### Finding the strain along [001] under uniaxial stress that gives Al2CuAg (Pmm2) the wanted volume per atom

To find at which strain along [001] under uniaxial stress the volume per atom of Al2CuAg (Pmm2) comes to 14.741 Å³, within 0.010 Å³, we ran calculations with PBE+D4 in CP2K. Only the settings 0, +1.5, +3 and +4.5 % can be used for the calculations.

The search begins at +4.5 %. The result is 14.970 Å³. The value so far is too high. Since stretching a crystal usually gives it more volume, the next run moves to +3 %, which gives 14.889 Å³. A straight line through the last two runs reaches the target at about +0.3 %. The nearest available setting is 0 %, which gives 14.734 Å³. This is within the tolerance, so the search ends here after three runs.